Which of 11 point defects in crystals that contain selenium reaches a change in volume per atom of −1.232 %, to within 0.200 %? Candidates are calculated in turn with PBE in the unnamed code. For each candidate, the distance to the site's neighbours is known from earlier calculations and appears in the following table.

```
candidate   crystal structure                                                               defect  mean distance to neighbours (Å)
Zn2InAgSe4                 Cm                                           Sn-doped, cell of 32 atoms                           2.7229
GaInSe3                   R3c                                                             12.5% Ge                           2.7247
Cd3SeS2                 I-4m2                                           Br-doped, cell of 30 atoms                           2.9088
ZnIn2Se4                  I-4                        25% Hf, −1% biaxial strain in the (001) plane                           2.5514
HgCdSe2                Pmn2_1                                                               25% Al                           2.4691
Cd2TeSe                   R3m  I-doped, −1.2% biaxial strain in the (0001) plane, cell of 28 atoms                           3.0586
Cd5Se4S                  Imm2                                                             12.5% Br                           2.9450
CdHg2Te2Se               P3m1                                           As-doped, cell of 24 atoms                           2.6302
Sn4TeSe2S5                 Cm                                           As-doped, cell of 24 atoms                           2.7601
NbAu3Se3S                 R3m                                           Mo-doped, cell of 32 atoms                           2.4399
Na3SbSeS3                 R3m                                           Ti-doped, cell of 32 atoms                           2.3100
```

Among point defects in crystals that contain selenium, a larger distance to the site's neighbours mostly goes with a larger change in volume per atom, according to earlier results. The search uses this trend to pick the next candidate.

I-doped Cd2TeSe comes first and gives 1.258 %. With the result above the target, the search moves to a smaller distance to the site's neighbours and takes GaInSe3 with 12.5% Ge (2.7247 Å), which gives 0.541 %. Since the result exceeds the target, the next choice is HgCdSe2 with 25% Al, whose distance to the site's neighbours of 2.4691 Å is smaller. It yields −1.274 %. This is the crystal sought, and the search ends.